The task is to find the biaxial strain in the (110) plane at which CdCu2SnTe4 (I-42m) has an in-plane stress of 1.9 GPa, to within 0.2 GPa, using calculations with r2SCAN in GPAW. Only -2.4, -1.2, +1.2 and +2.4 % are available as settings for the runs, and any answer must be chosen from among them.

Our first run is at -2.4 %, and it comes out at -2.2 GPa. Since the value is too low and more stretching needs more tensile stress, there is no need to test settings on the other side. The next run, at +1.2 %, produces 1.1 GPa. A linear estimate from the last two runs puts the target at roughly +2.1 %. The nearest setting available is +2.4 %, which gives 2.0 GPa. This result is within the tolerance, which completes the search.